# Which pressure gives Fe2GeP (P-6m2) the right Fermi velocity

At which pressure does Fe2GeP (P-6m2) reach a Fermi velocity of 2.275 ×10⁵ m/s, within 0.007 ×10⁵ m/s? We answer that by running PBEsol calculations in GPAW 26.7.0. Keep in mind that the choices are 0, 2.5, 5, 7.5 and 10 GPa. We can't do a run at any other setting.

Starting at 0 GPa, we get 2.169 ×10⁵ m/s. Here the first run already used the outermost setting and landed too low. With only one side left to try, we take 2.5 GPa, and the result is 2.213 ×10⁵ m/s. From a straight line through the last two runs, the target should be around 6.0 GPa. We run at 5 GPa, the nearest available setting, and get 2.249 ×10⁵ m/s. The linear estimate from the last two runs puts the target at about 6.8 GPa. At 7.5 GPa, the nearest option, we get 2.279 ×10⁵ m/s. So we're within the tolerance, and that ends the search.